The task is to find, among 12 crystals of two elements, one with a longitudinal speed of sound of 3.6 km/s within 0.1 km/s. Candidates are calculated one after another using PET-OMAD-S+D3(BJ) in UPET. For each candidate the volume per atom is known from earlier work, and the values are shown below.

| candidate | structure | volume per atom (Å³) |
|---|---|---|
| GaAs | zinc blende | 22.0 |
| InN | wurtzite | 15.2 |
| SrCl2 | fluorite | 26.5 |
| InAs | zinc blende | 27.4 |
| BaCl2 | fluorite | 30.7 |
| BP | zinc blende | 11.3 |
| CuCl | zinc blende | 17.9 |
| AlSb | wurtzite | 28.2 |
| SrS | rock salt | 25.6 |
| LiBr | rock salt | 18.7 |
| CdSe | zinc blende | 27.3 |
| BAs | zinc blende | 13.3 |

In earlier results for crystals of two elements, crystals with a larger volume per atom have usually had a lower longitudinal speed of sound. The search makes use of this trend. First, BAs is calculated, giving a longitudinal speed of sound of 7.3 km/s. The result is above the target, so we move to a crystal with a larger volume per atom. We choose SrS (25.6 Å³), which gives 5.2 km/s. To bring the value down, we pick a crystal with a larger volume per atom: AlSb, at 28.2 Å³. This gives 4.6 km/s. This is too high, so the next candidate should have a larger volume per atom: BaCl2, with 30.7 Å³. It gives 3.5 km/s. That is within the tolerance, so the search ends here after four runs.